Matching a target mean nearest-neighbour distance in CdPdSi (Fmmm) through the pressure

Using PBEsol in VASP, I searched for the pressure at which CdPdSi (Fmmm) has a mean nearest-neighbour distance of 2.6193 Å, within 0.0020 Å. Runs were only possible at 0, 1.5, 3 and 4.5 GPa, so the answer is limited to those points.

At 4.5 GPa, the first calculation comes out at 2.6101 Å.

Here the physics helps: pressure usually brings the atoms closer together. With the current value too low, the search moves to 3 GPa, giving 2.6202 Å. That is within tolerance of the target, so the search stops here.